### Finding the strain along [010] under uniaxial stress that sets the density of Zr3Hf2VN6 (C2)

At what strain along [010] under uniaxial stress does the density of Zr3Hf2VN6 (C2) reach 9.08 g/cm³, to within 0.01 g/cm³? We answer this with calculations using MACE-MPA-0 in MACE. The calculations can be carried out only at the following settings: -3, -1.5, 0, +1.5 and +3 %.

The first run, at -3 %, gives 9.26 g/cm³. Our value is too high at this stage. Since stretching a crystal usually lowers its density, the next setting to try is 0 %, and it gives 9.14 g/cm³. A straight line through the last two runs reaches the target at about +1.5 %. The nearest available setting is +1.5 %, which gives 9.08 g/cm³. This is within the tolerance, so the search stops here.

Below, the runs just described are set out in the order in which they were carried out.

| strain (%) | density (g/cm³) |
|---|---|
| -3 | 9.26 |
| 0 | 9.14 |
| 1.5 | 9.08 |